**Tuning the mean nearest-neighbour distance of AlGa2As3 (Imm2) by biaxial strain in the (001) plane**

Task: find the biaxial strain in the (001) plane at which the mean nearest-neighbour distance of AlGa2As3 (Imm2) reaches 2.457 Å, within 0.001 Å. Calculations with GFN1-xTB in tblite 0.8.0. Runs are available only at -0.8, 0, +0.8 and +1.6 %.

Run 1, at 0 %: 2.444 Å. The result is too low, and stretching a crystal usually moves its atoms apart. That points to +0.8 %, which was run next and gives 2.450 Å.

A line through the last two results gives about +1.73 %. Nearest setting is +1.6 %, result 2.456 Å. The result is close enough to 2.457 Å. Search ends.